Selection from crystals of space group R-3 by maximum zone-centre phonon frequency without LO shift

A crystal with a maximum zone-centre phonon frequency without LO shift of 195 cm⁻¹, within 7 cm⁻¹, was sought among 8 crystals of space group R-3. The maximum zone-centre phonon frequency without LO shift was calculated for one candidate after another with PBE+D3(BJ) in VASP. The table below gives the mean nearest-neighbour distance for each candidate, as obtained in earlier calculations.

```
candidate	mean nearest-neighbour distance (Å)
SbBr3	2.757
BiI3	3.089
ZrHf2S6	2.538
SbCl3	2.458
PI3	2.539
AsI3	2.828
SbI3	3.018
AlBiO3	1.949
```

The candidates were chosen with the help of earlier results for crystals of space group R-3, in which a larger mean nearest-neighbour distance mostly goes together with a lower maximum zone-centre phonon frequency without LO shift.

For SbCl3, the first candidate, the maximum zone-centre phonon frequency without LO shift came out as 324 cm⁻¹.

To bring the result down, AsI3 was taken next, as its mean nearest-neighbour distance of 2.828 Å is larger. It gave 199 cm⁻¹.

With this value the target of 195 cm⁻¹ is reached within the tolerance, and this crystal was taken as the answer after two runs.